# Biaxial strain in the (100) plane and the in-plane stress of AlBN2 (P-4m2)

At which biaxial strain in the (100) plane does the in-plane stress of AlBN2 (P-4m2) reach 6.97 GPa, within 1.00 GPa? Calculations with PET-OMAD-S+D3(BJ) in UPET answer this. The available settings are -2, -1, +1 and +2 %. No others can be used.

The search begins at +2 %, with a result of 12.55 GPa.

The current result is too high. Because more stretching needs more tensile stress, the search turned to −1 %, which gave −6.68 GPa.

The last two runs suggest, on a straight line, about +1.1 %. So the next run is at +1 %, the nearest setting. It gives 6.51 GPa.

This matches the target within the tolerance, so the search ends after three runs.